Finding the biaxial strain in the (0001) plane that gives Si3Ge3N8 (P-6) a chosen mean nearest-neighbour distance

Calculations with PBEsol in GPAW 26.7.0 seek the biaxial strain in the (0001) plane at which the mean nearest-neighbour distance of Si3Ge3N8 (P-6) equals 1.7647 Å, within 0.0010 Å. The possible settings are -3, -2, -1 and 0 %. Values between them were not calculated.

A first calculation at 0 % yields 1.7720 Å.
The result so far was too high. Since stretching a crystal usually moves its atoms apart, the next run used −1 %. It gave 1.7640 Å.
This is close enough to the target. The search took two runs in all.
Interpolating between the runs, exactly 1.7647 Å corresponds to about −0.91 %.